This section follows a search for the share of P replaced by As that brings the band gap of PH4F (P6_3mc) to 5.018 eV, with a tolerance of 0.020 eV, based on PBE+D3(BJ) runs in GPAW. Runs are available at 0, 25, 50, 75 and 100 % and at no other settings, which means the setting in question can only be one of these.

The first run, at 0 %, gives 5.193 eV. The first run sat at one end of the available settings, and its value came out too high. That left settings on one side only, so the search moved to 25 %, which gave 5.096 eV. From a straight line through the last two runs, the target should be reached at about 45 %. The next run is therefore made at 50 %, the nearest setting available, and gives 5.010 eV. Since the value is within the tolerance, the search ends at this run, having used three runs in total.